## Selecting one of the crystals that contain tin by its shear modulus

This experiment searches 9 crystals that contain tin for a shear modulus of 33.93 GPa, allowing 4.00 GPa either way. Each candidate is calculated separately with PBE, using the unnamed plane-wave code.

The table below summarises the mean nearest-neighbour distance for each candidate, taken from earlier calculations.

| candidate | structure | mean nearest-neighbour distance (Å) |
|---|---|---|
| Mg2SiSnN4 | I-4 | 1.90 |
| Si3SnO8 | Pmm2 | 1.81 |
| Si4SnC5 | P3m1 | 1.91 |
| Ge2Sn3O10 | Cmmm | 1.96 |
| AlSn | WC type | 2.94 |
| KSn2BiO6 | Fm-3m | 2.22 |
| Sn2SeS | P4/mmm | 2.98 |
| Si6GeSn2C3 | Cm | 2.08 |
| SiSnC2 | R3m | 1.96 |

The choice of candidates is guided by a trend seen in earlier results for crystals that contain tin: where the mean nearest-neighbour distance is larger, the shear modulus is mostly lower.

Si3SnO8 is calculated first, and its shear modulus is 142.20 GPa. The value is too high, so the search turns to a larger mean nearest-neighbour distance: AlSn, at 2.94 Å, gives 17.35 GPa. Because the last result falls short of the target, KSn2BiO6 is taken next for its smaller mean nearest-neighbour distance of 2.22 Å. Its result is 79.96 GPa. The search ends here without a match. From the results so far and the rule that guided the search, the wanted crystal should have a mean nearest-neighbour distance between 2.22 Å and 2.94 Å, but none of the untried candidates falls in that range. The closest result was that of AlSn, with 17.35 GPa.